The target is a density of 2.172 g/cm³ for S (P3_121), within 0.004 g/cm³. The setting to vary is biaxial strain in the (0001) plane. Each run uses PBE+D3(BJ) in VASP. The settings at which a calculation may be performed are restricted to 0, +0.75, +1.5 and +2.25 %.

Start at 0 %. The result is 2.233 g/cm³. So far the result was too high. It is known that stretching a crystal usually lowers its density. That pointed to +0.75 % as the next setting. The run gave 2.203 g/cm³. A linear estimate puts the target near +1.52 %. The nearest setting available is +1.5 %. There the result is 2.173 g/cm³. This result is within the tolerance. In total the search used three runs.